Using MACE-MPA-0 in MACE, we calculate the density of 8 crystals of space group P-62m one by one until a value of 7.41 g/cm³, within 0.10 g/cm³, is found. The mean atomic mass, known beforehand for all candidates, is given in the table below.

| candidate | mean atomic mass (u) |
|---|---|
| Ni6Ge2P | 58.7 |
| ZrTi5O6 | 35.5 |
| NaO | 19.5 |
| Ni2Si | 48.5 |
| MnNiP | 48.2 |
| Sc12MnCoTe4 | 64.7 |
| AlFe6Ge2 | 56.4 |
| TiPdGe | 75.6 |

The choice of candidates follows a trend from earlier results for crystals of space group P-62m: a higher mean atomic mass mostly comes with a higher density. We start with Ni6Ge2P, which gives 8.26 g/cm³. This is above the target, so a crystal with a lower mean atomic mass is next: Ni2Si, with 48.5 u. It gives 7.31 g/cm³. It is the crystal that was looked for, and the search ends here.